The question is what biaxial strain in the (100) plane brings the volume per atom of TiSi2O6 (C222) to 15.63 Å³, give or take 0.04 Å³. It is settled by LDA calculations in VASP 6.6.1. No setting other than -2.4, -1.2, 0, +1.2 and +2.4 % can be run.

The first run, at 0 %, gives 15.46 Å³. +2.4 % is tried next because the value so far is too low and stretching a crystal usually gives it more volume. The result is 15.81 Å³. A straight line through the last two runs reaches the target at about +1.2 %. The nearest available setting, +1.2 %, gives 15.64 Å³. That meets the target of 15.63 Å³ within the tolerance, so no further runs are needed.